The aim is to find the pressure at which ZrTiSi2 (Pmm2) has a volume per atom of 15.385 Å³ to within 0.060 Å³, using PET-MAD-S 1.6 in UPET 0.3.1. Only 0, 3, 6 and 9 GPa can be used as settings for the runs.

The first run, at 3 GPa, gives 16.180 Å³.

Pressure lowers the volume per atom, as is well established. With the value too high, the search moves to 6 GPa and obtains 15.791 Å³.

A straight line through the last two runs reaches the target at about 9.1 GPa. The nearest available setting is 9 GPa, which gives 15.422 Å³.

That meets the tolerance, and the search finishes after three runs.

Every run mentioned above appears in the table that follows, listed in order of calculation.

| pressure (GPa) | volume per atom (Å³) |
|---|---|
| 3 | 16.180 |
| 6 | 15.791 |
| 9 | 15.422 |